For FePd3 (Cu3Au type), we search for the biaxial strain in the (110) plane that gives a volume per atom of 14.260 Å³, within 0.020 Å³. Each run uses PBEsol in VASP. We pick the answer from 0, +0.8, +1.6 and +2.4 %, because those are the only settings we can run.

Starting at +0.8 %, we obtain 14.128 Å³. With the value too low, we turn to +1.6 %, because stretching a crystal usually gives it more volume. This run gives 14.270 Å³. The result falls within the tolerance, and we stop after two runs. Interpolation between the runs places an exact 14.260 Å³ at roughly +1.544 %.